The question is which of 11 crystals that contain silicon has a minimum direct gap of 3.6 eV, within 0.1 eV. I calculate the minimum direct gap with HSE06 in VASP 6.6.1, one candidate at a time. Before these calculations, all structures had been relaxed with r2SCAN.

I start from the mean atomic mass, which is available for all candidates:

| candidate | structure | mean atomic mass (u) |
|---|---|---|
| BeCu2SiSeS3 | Cm | 42 |
| Sc3Si2N3O4 | I-4m2 | 25 |
| Y2Si2O7 | Fd-3m | 31 |
| ZrHfSi2O8 | Pmmm | 38 |
| ZrSi3O8 | C2/m | 25 |
| SiCO4 | P-3m1 | 17 |
| TiSiO4 | P-3m1 | 23 |
| Li4SiGeS6 | P1 | 27 |
| Li2HgSiTe4 | I-42m | 94 |
| ZnCu2SiS4 | I-4 | 44 |
| InSiP | R3m | 58 |

Earlier results for crystals that contain silicon show that those with a higher mean atomic mass mostly have a smaller minimum direct gap. This relation guides the choice among the candidates. For ZrSi3O8, the first candidate, I get 4.9 eV. Above the target, so next comes ZnCu2SiS4, whose mean atomic mass is higher at 44 u. It gives 3.0 eV. A linear estimate from the last two results points to a mean atomic mass near 38 u. The closest remaining crystal is ZrHfSi2O8, at 38 u, which gives 3.6 eV. ZrHfSi2O8 meets the target with 3.6 eV, after three runs.